The task is to identify, among 9 crystals that contain antimony, a crystal whose effective electron mass equals 0.250 mₑ within 0.010 mₑ. Calculations are performed with GLLB-SC in GPAW 26.7.0 for one candidate at a time. Before these calculations, the crystal structures had been relaxed with HSE06.

For each candidate, the band gap is already known from previous calculations, as the table shows.

```
candidate     structure  band gap (eV)
MgGeSbAs     I2_12_12_1           1.02
Cd2Si2Sb3As          C2           0.64
B8SbAsP6           Amm2           1.53
B4SbP3            I-42m           1.46
SrCa2SbN         P4/mmm           1.57
MgGeSb2           I-42d           0.90
Cd2Si2SbAs3          C2           0.92
CdSiSbAs     I2_12_12_1           0.60
CdSiSb2           I-42d           0.61
```

Among crystals that contain antimony, a larger band gap has in earlier results mostly gone together with a larger effective electron mass. The search uses this to decide which candidate to try.

1. As the first candidate we take MgGeSbAs. Its effective electron mass comes out at 0.090 mₑ.
2. To raise the value toward the target, a crystal with a larger band gap is chosen next: SrCa2SbN, at 1.57 eV, which gives 0.248 mₑ.

That agrees with the target of 0.250 mₑ closely enough, so this is the crystal in question, and the search stops.